Which share of C replaced by P gives TaC (rock salt) a density of 12.1 g/cm³? A deviation of up to 0.2 g/cm³ is accepted. The density is calculated with LDA in GPAW 26.7.0. Runs are possible only at 0, 25, 50, 75 and 100 %.

At 25 %, the result is 13.7 g/cm³. This is too high. With a single run the direction is unknown, so we test 75 % and get 12.0 g/cm³.

This is within the tolerance. The search ends. For exactly 12.1 g/cm³, interpolation suggests about 72.1 %.